### A search among titanium-doped crystals for a chosen maximum atomic orbital moment

Using PBEsol+SOC in VASP, we calculate the maximum atomic orbital moment of 11 titanium-doped crystals one by one until a value of 0.045 μB, within 0.002 μB, is found. Before these calculations, the structures were relaxed with a different method, r2SCAN.

Earlier calculations provide the maximum atomic spin moment of every candidate. These values are collected in the following table.

```
candidate  crystal structure                      defect  max. spin moment of an atom (μB)
CaWO4                 I4_1/a  Ti-doped, cell of 24 atoms                               0.5
SrMoO4                I4_1/a  Ti-doped, cell of 24 atoms                               0.5
La2O3                  P-3m1  Ti-doped, cell of 45 atoms                               0.6
BaSi2                   Pnma  Ti-doped, cell of 24 atoms                               1.0
GaCuSe2                I-42d  Ti-doped, cell of 32 atoms                               0.8
YCuO2                   R-3m  Ti-doped, cell of 28 atoms                               0.8
GeTe                     R3m  Ti-doped, cell of 32 atoms                               1.4
InHgAsSe                 R3m  Ti-doped, cell of 28 atoms                               0.7
AlNi               CsCl type  Ti-doped, cell of 32 atoms                               0.6
AlAgS2                 I-42d  Ti-doped, cell of 32 atoms                               0.8
YVO4                  I4_1/a  Ti-doped, cell of 24 atoms                               0.1
```

Among titanium-doped crystals, a larger maximum atomic spin moment mostly goes with a larger maximum atomic orbital moment, as earlier results show. This tells us which candidates to try first.

Our first calculation is for Ti-doped AlNi, and the result is 0.004 μB. Since the value is too low, we choose Ti-doped GeTe, which has a larger maximum atomic spin moment of 1.4 μB. The calculation yields 0.051 μB. We are above the target, so a crystal with a smaller maximum atomic spin moment comes next. For Ti-doped BaSi2, with 1.0 μB, the value is 0.035 μB. At this point the search has come up empty. Read through the rule that steered the search, the results so far suggest that the crystal we want should have a maximum atomic spin moment between 1.0 μB and 1.4 μB. None of the candidates we have not yet tried has a value in that window. Of all the crystals computed, Ti-doped GeTe came closest, at 0.051 μB.